The Fermi velocity of Fe2SeS (P-6m2) as a function of pressure

For Fe2SeS (P-6m2), we search for the pressure that gives a Fermi velocity of 2.506 ×10⁵ m/s within 0.010 ×10⁵ m/s. The runs use LDA in SIESTA. Calculations are available only at 0, 2, 4 and 6 GPa.

The first run, at 0 GPa, gives 2.295 ×10⁵ m/s. The search began at an end of the available settings. That result falls short of the target. The next candidate is 4 GPa, on the only side left. It yields 2.442 ×10⁵ m/s. Drawing a straight line through the last two results points to about 5.7 GPa. At the nearest setting, 6 GPa, the result is 2.505 ×10⁵ m/s. This is within the tolerance of the target, so the search stops.